At which number of layers does the band gap of WTe2 (P6_3/mmc) reach 1.040 eV, within 0.010 eV? Calculations with r2SCAN in VASP 6.6.1 answer this. The structures were relaxed beforehand with rev-vdW-DF2. Calculations are available only at 1, 2, 3 and 4 layers.

A first run at 1 layer yields 1.197 eV.

At the first setting, which lies at one end of those available, the value is too high. It follows that the next candidate is 2 layers. This run gives 1.130 eV.

The step was in the right direction but too short. Going on to 4 layers gives 0.990 eV.

The runs at 2 layers and 4 layers lie on either side of the target. At 3 layers, between them, the value is 1.037 eV.

That lies close enough to the target of 1.040 eV, and the search stops here.